Control of band gap in Mo2Te3S (single layer) by biaxial strain in its plane

We determine the biaxial strain in its plane at which the band gap of Mo2Te3S (single layer) reaches 0.817 eV to within 0.060 eV, using LDA calculations in the unnamed plane-wave code. The settings considered here are limited to 0, +1.2, +2.4 and +4.8 %.

At 0 %, the first run returns 1.131 eV.

With the extreme setting yielding an excessive value in the first run, the remaining candidates all lie on a single side. The subsequent calculation at +1.2 % returns 1.059 eV.

From a linear estimate through the last two points, the target should lie at roughly +5.2 %. At +4.8 %, the closest available setting, we obtain 0.608 eV.

The last two runs, joined by a straight line, indicate a setting of about +3.1 %. The nearest available choice is +2.4 %, returning 0.930 eV.

No admissible setting is found: +2.4 % and +4.8 % are neighbouring settings whose results bracket 0.817 eV, but neither lies within the tolerance. The nearest result, 0.930 eV, is obtained with +2.4 %, and a straight line between the two results reaches the target at about +3.2 %.